Selection of crystals of three elements with a given minimum direct gap

This section looks for a minimum direct gap of 0.848 eV, to within 0.100 eV, among 11 crystals of three elements. The minimum direct gap of each candidate is computed separately with r2SCAN in GPAW 26.7.0.

The table below lists the formation energy of each candidate from earlier calculations.

\begin{tabular}{lrr}
\hline
candidate & structure & formation energy (eV/atom) \\
\hline
AlGa2Sb3 & Imm2 & -0.254 \\
TlAgI2 & I4/mcm & -0.650 \\
TaAgO3 & R-3c & -2.218 \\
Ga5InN6 & P3m1 & -0.487 \\
CsLuS2 & R-3m & -2.114 \\
YScN2 & P4/mmm & -1.997 \\
Y5Al3N8 & C2/m & -1.497 \\
Al3Sb2As & Imm2 & -0.377 \\
GeSn3Se4 & R3m & -0.345 \\
Ba2SO & Pmma & -2.415 \\
CsAgCl2 & P4/nmm & -1.469 \\
\hline
\end{tabular}

The choice is guided by earlier results for crystals of three elements, in which a higher formation energy mostly coincides with a smaller minimum direct gap.

We start with Al3Sb2As, which gives 1.459 eV. The result exceeds the target. The next candidate therefore has a higher formation energy: AlGa2Sb3 (-0.254 eV/atom), which gives 0.907 eV. This result lies within the tolerance, so this crystal is the one looked for.